In this part I wanted to find out at which biaxial strain in the (010) plane the in-plane stress of BN (Fmm2) reaches −9.04 GPa, within 1.00 GPa. To answer this I ran calculations with rev-vdW-DF2 in Quantum ESPRESSO. Only -1, -0.5, +0.5 and +1 % could be used as settings in my runs.

My first run, at −1 %, gave −11.24 GPa. The value so far was too low. Since more stretching needs more tensile stress, I moved to +0.5 %, which gave 5.22 GPa. Because the target fell between the values at −1 % and +0.5 %, I picked −0.5 % as a point in between, which gave −5.48 GPa. Neither −1 % nor −0.5 % gives a result within the tolerance of the target, although the target of −9.04 GPa lies between their results and the two settings are neighbours. The best I could get was −11.24 GPa with −1 %. A straight line between the two results reaches the target at roughly −0.81 %.